The task is to find the strain along [001] under uniaxial stress at which BaSrTi2O6 (P4/mmm) has a mean nearest-neighbour distance of 2.113 Å. A result within 0.001 Å counts. We use PET-OMAD-S in UPET 0.3.1. Runs are possible at -1.5, -0.75, 0, +0.75 and +1.5 %, and at no other setting.

Our starting point is 0 %. There the value is 2.117 Å. We are too high at the moment. Recall that stretching a crystal usually moves its atoms apart. This points us to -0.75 %, which gives 2.113 Å. This is close enough to the target of 2.113 Å. We stop here.